We want the pressure at which Os2B3C (Pmn2_1) has a mean nearest-neighbour distance of 1.834 Å. A deviation of up to 0.001 Å is acceptable. The calculations use MACE-MPA-0 in MACE 0.3.16. The calculations are limited to the settings 0, 4, 8 and 12 GPa.

Step 1: run at 0 GPa. The value is 1.848 Å.

We have a value that is too high. It is known that pressure usually brings the atoms closer together. That points the search toward 8 GPa. With 8 GPa we obtain 1.838 Å.

From the last two points, a straight line predicts the target at roughly 11.2 GPa. We choose 12 GPa, which is closest. The result is 1.834 Å.

The tolerance is met. The search took three runs.